Among 12 crystals of four elements, a crystal is sought whose minimum direct gap is 0.92 eV ± 0.08 eV. Candidates are calculated one by one with PBEsol in VASP. Earlier calculations give the following values of volume per atom for the candidates.

```
candidate            volume per atom (Å³)
Sc3GaCu4O8 (P-3m1)                 12.210
BaZnAsF (P4/nmm)                   20.685
ScAl2BiO6 (P-3m1)                  11.485
Cd2SiH2O5 (Imm2)                   13.929
YAgTeS (R3m)                       23.636
K2Cu2TeSe (P4mm)                   24.228
Al3GaAsP3 (Cm)                     20.969
Ba2LiGaO4 (P4/mmm)                 15.569
BaSrCa2Sn2 (Pmn2_1)                35.209
Sc2Ni2SnTe (R3m)                   18.484
Ba3ZnP2O (P4/mmm)                  30.136
LiLu4AlSe8 (F-43m)                 25.179
```

For crystals of four elements, earlier results indicate that the minimum direct gap is mostly smaller where the volume per atom is larger. The search uses this as a guide. The first run, on BaZnAsF, yields 0.21 eV. The value is below the target, which calls for a smaller volume per atom. Cd2SiH2O5, at 13.929 Å³, gives 2.36 eV. From a straight line through the two latest results, the volume per atom sought is about 18.454 Å³, so Sc2Ni2SnTe, whose volume per atom of 18.484 Å³ is nearest among those remaining, is calculated next. It gives 0.76 eV. A straight line through the last two results puts the target at a volume per atom of about 18.029 Å³. Of the crystals left, Ba2LiGaO4 comes nearest, with 15.569 Å³, and gives 1.77 eV. The closest result, 0.76 eV, belongs to Sc2Ni2SnTe. According to the results and the rule that guided the search, the wanted crystal should have a volume per atom of at least 15.569 Å³ and at most 18.484 Å³. Since no untried candidate lies in this range, the search ends here, after four runs.